## A target effective hole mass among crystals of space group P3m1 that contain nitrogen

Among 16 crystals of space group P3m1 that contain nitrogen, a crystal with an effective hole mass of 0.379 mₑ within 0.050 mₑ is sought. The effective hole mass is calculated for one candidate at a time, with LDA in SIESTA 5.4.2. The band gap of each candidate is known from earlier calculations and is listed below.

```json
[
  {"candidate": "GaBN2", "band gap (eV)": 3.6},
  {"candidate": "Al2InB3N6", "band gap (eV)": 0.8},
  {"candidate": "ScInBN3", "band gap (eV)": 1.1},
  {"candidate": "ScAl5N6", "band gap (eV)": 3.0},
  {"candidate": "AlIn3N4", "band gap (eV)": 0.4},
  {"candidate": "ScIn3N4", "band gap (eV)": 0.7},
  {"candidate": "In3BN4", "band gap (eV)": 0.3},
  {"candidate": "AlGa2N3", "band gap (eV)": 2.6},
  {"candidate": "B3AsPN", "band gap (eV)": 0.4},
  {"candidate": "Sc3Al2InN6", "band gap (eV)": 1.9},
  {"candidate": "Y2AlInN4", "band gap (eV)": 1.3},
  {"candidate": "Ga2InN3", "band gap (eV)": 0.6},
  {"candidate": "Y3Al2InN6", "band gap (eV)": 1.4},
  {"candidate": "Sc2AlInN4", "band gap (eV)": 2.0},
  {"candidate": "Al5GaN6", "band gap (eV)": 3.8},
  {"candidate": "Al2Ga3InN6", "band gap (eV)": 1.1}
]
```

Earlier results for crystals of space group P3m1 that contain nitrogen show that those with a larger band gap mostly have a larger effective hole mass. For crystals of space group P3m1 that contain nitrogen, this is used to guide the choice.

A value of 0.154 mₑ is calculated for the first candidate, In3BN4.

With the result too low, Al2InB3N6 is calculated next, as its band gap of 0.8 eV is larger. The value obtained is 1.133 mₑ.

A smaller band gap is sought because the last value is too high. The candidate AlIn3N4 (0.4 eV) is taken and gives 0.199 mₑ.

As the last value lies below the target, ScIn3N4, with a larger band gap of 0.7 eV, follows. It yields 0.381 mₑ.

The target of 0.379 mₑ is met, so this is the crystal that was looked for.